### Searching among crystals that contain silicon for a given density

Among 11 crystals that contain silicon, we seek one whose density is 3.5 g/cm³, to within 0.2 g/cm³. Each candidate is calculated in turn with PBE, using CP2K.

Each candidate's mean atomic mass is known already, and the table below lists it.

```json
[
  {"candidate": "ScGaSi2O7 (C2)", "mean atomic mass (u)": 25.71},
  {"candidate": "Si2SnPbAs2P2 (Cm)", "mean atomic mass (u)": 74.23},
  {"candidate": "Si2Ge3Sn (Imm2)", "mean atomic mass (u)": 65.46},
  {"candidate": "Hf2Si2SeS (P4mm)", "mean atomic mass (u)": 87.36},
  {"candidate": "NbSi2 (Fddd)", "mean atomic mass (u)": 49.69},
  {"candidate": "HfTiMo2Si4 (Pm)", "mean atomic mass (u)": 66.32},
  {"candidate": "SiO2 (C2/m)", "mean atomic mass (u)": 20.03},
  {"candidate": "SrZrNi4Si4 (P4mm)", "mean atomic mass (u)": 52.60},
  {"candidate": "Si3Ge3N8 (P-6)", "mean atomic mass (u)": 29.59},
  {"candidate": "CoNiSi2Ge2 (P4/mmm)", "mean atomic mass (u)": 53.18},
  {"candidate": "Pt2SiGe (Pmn2_1)", "mean atomic mass (u)": 122.72}
]
```

Earlier results for crystals that contain silicon show that those with a higher mean atomic mass mostly have a higher density as well. This guides the choice of the next candidate.

The search starts at Si3Ge3N8, whose calculated density is 4.2 g/cm³. Since the value is too high, the next candidate should have a lower mean atomic mass. We choose SiO2 (20.03 u), which gives 3.6 g/cm³. This crystal is therefore the one sought, and the search ends here.